We want the pressure at which Na (bcc) has a volume per atom of 26.3 Å³, with a tolerance of 0.4 Å³. Each run is a PET-OMat-S calculation in UPET. Only the following settings can be used in a run: 0, 2, 4 and 6 GPa.

Run 1 is at 2 GPa and gives 30.8 Å³. The next run uses 4 GPa and gives 27.5 Å³. This choice follows from two facts: the value so far is too high, and pressure lowers the volume per atom. The result moved toward the target but did not reach it. So we go further, to 6 GPa, and get 25.3 Å³. The search ends without a match. The target of 26.3 Å³ lies between the results for the neighbouring settings 4 GPa and 6 GPa, but neither result is within the tolerance. The closer of the two is 6 GPa, with 25.3 Å³. A straight line between the two results reaches the target at about 5.1 GPa.

All runs from this section are collected in the following table, in the order they were carried out.

```
pressure (GPa),volume per atom (Å³)
2,30.8
4,27.5
6,25.3
```